For SiC (wurtzite), we search for the pressure that gives a lattice parameter a of 3.060 Å, with a tolerance of 0.001 Å. The calculations use PBEsol in VASP 6.6.1. The available settings are 0, 2, 4 and 6 GPa. Nothing in between can be computed.

Starting at 0 GPa, we obtain 3.078 Å. A value that is too high has to be corrected, and because pressure usually shortens the lattice parameters, the correction means going to 2 GPa. That run gives 3.069 Å.

A straight line through the last two runs reaches the target at about 4.0 GPa. The nearest setting available is 4 GPa, which gives 3.060 Å. This is within the tolerance of the target, so the search stops here.